The question here is which of 9 crystals of four elements has a formation energy of -0.860 eV/atom to within 0.030 eV/atom. We calculate the formation energy candidate by candidate with PBE+D3(BJ), using GPAW 26.7.0.

Below, the candidates are listed together with their known mean atomic mass.

| candidate | structure | mean atomic mass (u) |
|---|---|---|
| CdMoTeO6 | P-42_1m | 47.99 |
| TiWMo2Te8 | Pm | 120.37 |
| TaMoAs2Cl2 | P-6m2 | 82.94 |
| TaNbTe2Se2 | P-6m2 | 114.50 |
| ZnHgBiI | P3m1 | 150.46 |
| TiW3Se5S3 | P3m1 | 90.87 |
| Ti4Te2Se3S3 | Pm | 64.98 |
| ZrReTeS3 | P3m1 | 83.54 |
| NbW3Se3S5 | Cm | 86.80 |

We are guided by earlier results for crystals of four elements, in which a higher mean atomic mass mostly came with a higher formation energy.

1. We begin with CdMoTeO6, whose formation energy comes out at -1.555 eV/atom.
2. The value lies below the target, so we move to TiW3Se5S3, whose higher mean atomic mass of 90.87 u should help. It gives -0.795 eV/atom.
3. The last two results, joined by a straight line, suggest a mean atomic mass of about 87.20 u. Among the remaining crystals, NbW3Se3S5 with 86.80 u is closest. Its result is -0.872 eV/atom.

This is close enough to -0.860 eV/atom to satisfy the tolerance, and we take this crystal as the result.